Search among crystals that contain magnesium for a given elastic constant C12

This search covers 16 crystals that contain magnesium. It seeks an elastic constant C12 of 25.2 GPa (tolerance 1.0 GPa) and calculates it with PET-OMAD-S in UPET 0.3.1 for one candidate at a time.

For each candidate, the mean nearest-neighbour distance from earlier calculations is as follows.

```
candidate             mean nearest-neighbour distance (Å)
Mg2SeS (P-4m2)                                     2.4863
MgZn2O3 (P3m1)                                     1.9703
Mg3Sb (Cu3Au type)                                 3.1651
Mg2Pb (antifluorite)                               2.9559
Mg3ZnO4 (P4/mmm)                                   2.1044
Mg2ZnCd4Se7 (R3m)                                  2.5663
MgTe (zinc blende)                                 2.7874
Mg2CdHgTe4 (P3m1)                                  2.7997
MgCd4SeS4 (I-4m2)                                  2.5141
CaMg2BiN (P4/mmm)                                  2.4351
Mg4SnN4 (P-43m)                                    2.0899
CsKMgTe2 (P-4m2)                                   3.1757
Mg2Zn3Hg3S8 (P3m1)                                 2.3999
Mg3P2 (P-3m1)                                      2.5774
MgZn2S3 (P3m1)                                     2.3374
MgZn2Se3 (I-4m2)                                   2.4672
```

Among crystals that contain magnesium, a larger mean nearest-neighbour distance has mostly gone with a lower elastic constant C12 in earlier results, and the choice follows this. First: Mg2Zn3Hg3S8, with an elastic constant C12 of 48.8 GPa. Too high, so next is Mg2CdHgTe4, with its larger mean nearest-neighbour distance (2.7997 Å). It comes out at 32.9 GPa. The last two results, on a straight line, call for a mean nearest-neighbour distance near 2.9933 Å. Mg2Pb comes closest with 2.9559 Å and gives 25.8 GPa. This crystal is the one looked for, found after three runs.